The aim was to find, among 8 crystals that contain cobalt, one whose net spin moment per atom is 0.8 μB to within 0.1 μB, calculating candidates one after another with PBE in VASP. We took structures that had already been relaxed with PBEsol. Earlier calculations give the density of states at the Fermi level of each candidate, listed below.

| candidate | DOS at the Fermi level (states/eV per atom) |
|---|---|
| Fe4Co4CN (P4/mmm) | 1.13 |
| Co2Ni3Cu (C2/m) | 0.81 |
| Fe3Co2Ni2 (Cm) | 1.05 |
| FeCoSb4 (P2/m) | 0.41 |
| FeCo2Ni3 (C2/m) | 1.04 |
| LaCo2P2 (I4/mmm) | 0.74 |
| LaCo2As2 (I4/mmm) | 0.49 |
| CrCoSb4 (P2/m) | 0.42 |

Earlier results for crystals that contain cobalt show that those with a higher density of states at the Fermi level mostly have a larger net spin moment per atom, which guides the choice among these candidates. The search began with Fe4Co4CN, with a result of 1.3 μB. Since the result is too high, we chose Co2Ni3Cu, whose density of states at the Fermi level is lower at 0.81 states/eV per atom, and obtained 0.8 μB. The target, 0.8 μB, is thus matched within the tolerance, and the search ends with this crystal after two runs.